**Selection among crystals of four elements by minimum direct gap**

The target is a minimum direct gap of 0.5 eV, with a tolerance of 0.1 eV, and the candidates are 13 crystals of four elements. Their minimum direct gap is calculated individually with r2SCAN in VASP. From earlier calculations, the volume per atom of the candidates is as follows.

| candidate | volume per atom (Å³) |
|---|---|
| Ba2HfTiO6 (Pmm2) | 13.74 |
| Zn2Cd3HgTe6 (Cm) | 32.98 |
| NbSn2BiO6 (Amm2) | 16.58 |
| CsScPBr (R3m) | 29.91 |
| Cd2Ge2N3Cl3 (R3) | 16.74 |
| SiGeSnO6 (P2) | 17.24 |
| MgPb2Se2S (P3m1) | 25.44 |
| Mg2Hg3Te4Se (Imm2) | 33.59 |
| ZnCdSeS (Pm) | 23.97 |
| MgZn2Se2S (Imm2) | 22.70 |
| Ba2NbInO6 (P4/mmm) | 14.47 |
| Sr3ZrHf2O9 (P4/mmm) | 13.99 |
| MgZn2Te2Se (Cm) | 28.01 |

The selection relies on a trend found earlier for crystals of four elements: a larger volume per atom mostly accompanies a smaller minimum direct gap.

Starting with Cd2Ge2N3Cl3, one obtains 1.5 eV.

Too high a result calls for a larger volume per atom. The candidate MgZn2Se2S, at 22.70 Å³, gives 2.4 eV.

The rule of thumb fails for MgZn2Se2S, whose result moved away from the target. Factors other than the volume per atom evidently contribute, and further candidates are examined. Since the value is too high, the search moves to a larger volume per atom and takes Zn2Cd3HgTe6 (32.98 Å³), which yields 0.8 eV.

The value lies above the target. Choosing a larger volume per atom, the next candidate is Mg2Hg3Te4Se at 33.59 Å³, giving 0.5 eV.

The crystal sought has thereby been found, after four runs in total.